The target is a band gap of 2.2 eV, within 0.1 eV. There are 10 films with (110) faces that contain sulfur to choose from. Candidates are calculated one by one, using LDA in VASP 6.6.1. The mean nearest-neighbour distance of every candidate is known from earlier calculations. Here they are.

| candidate | crystal structure | film | mean nearest-neighbour distance (Å) |
|---|---|---|---|
| SnSeS(110) | I4_1md | 10.6 Å | 2.5597 |
| Cd2SeS(110) | P4/mmm | 10.9 Å | 2.6673 |
| ZrSnS4(110) | Imma | 7.6 Å | 2.4329 |
| Pb5SeS4(110) | I4/mmm | 5.9 Å | 2.6947 |
| Hf3C2S(110) | – | 10 Å, S at the surface | 2.2266 |
| IrSbS(110) | Pmn2_1 | 12.1 Å | 2.3967 |
| Ti4SO7(110) | – | 13 Å, S at the surface | 1.9314 |
| Mg3ZnS4(110) | P4/mmm | 10.2 Å | 2.4719 |
| Na2S(110) | antifluorite | 15.8 Å | 2.7285 |
| BaS(110) | rock salt | 4.4 Å | 2.9136 |

For films with (110) faces that contain sulfur, earlier results link two properties. When the mean nearest-neighbour distance is larger, the band gap is mostly larger. The search follows this trend.

First comes SnSeS(110). Its result is 0.5 eV. The value falls short. So the search moves to a larger mean nearest-neighbour distance. Next is BaS(110), with 2.9136 Å. It yields 2.4 eV. The value is too high. The next crystal, Na2S(110), has a smaller mean nearest-neighbour distance: 2.7285 Å. It gives 2.2 eV. The search ends here. This crystal is the one sought.